We determine the share of Ge replaced by Si at which the bulk modulus of ZnGeP2 (P-4m2) reaches 76 GPa within 1 GPa, using MACE-MPA-0 calculations in MACE 0.3.16. Calculations are available only at the following settings: 0, 33.3, 66.7 and 100 %.

Starting at 0 %, the calculation returns 70 GPa. An extreme setting was tried first. Its result was too low, which leaves only the settings on one side of it. Of these, 66.7 % is run next and gives 82 GPa. Taking the last two results as linear gives about 33 % for the target. The nearest available setting is 33.3 %, with 76 GPa. This lies within the tolerance, and the search ends.